## Finding a crystal with a set electron affinity among sheets that contain oxygen

The question for this entry: which of 14 sheets that contain oxygen has an electron affinity of 6.957 eV, within 0.200 eV? We calculate the electron affinity with PBE+D3(BJ) in VASP 6.6.1, one candidate at a time.

The table below lists the band gap of each candidate, taken from earlier calculations.

| candidate | form | band gap (eV) |
|---|---|---|
| MgCdH4O4 | single layer | 2.550 |
| CdMoTeO6 | 2 layers | 3.110 |
| As2O3 | 3 layers | 3.642 |
| NiO2 | 2 layers | 1.001 |
| AgNO2 | 5 layers | 0.948 |
| Hg3B2O6 | 2 layers | 3.012 |
| TeSeO6 | single layer | 2.404 |
| NiPtO4 | single layer | 0.543 |
| SnO2 | single layer | 2.628 |
| CdH2O2 | 2 layers | 1.987 |
| AlOF | single layer | 5.725 |
| ZrMo2O8 | 3 layers | 3.159 |
| SbPO4 | single layer | 4.359 |
| IO3 | 2 layers | 1.843 |

Earlier results for sheets that contain oxygen show that those with a larger band gap mostly have a smaller electron affinity. We use this to guide the choice among the candidates.

We start with CdMoTeO6, which gives 4.932 eV.

Below target, so we go to IO3, whose band gap is smaller at 1.843 eV. Result: 6.145 eV.

Drawing a straight line through the last two points, we expect the target near a band gap of 0.995 eV. So we take NiO2 (1.001 eV) and get 7.015 eV.

That is within the tolerance, so this is the crystal we were looking for.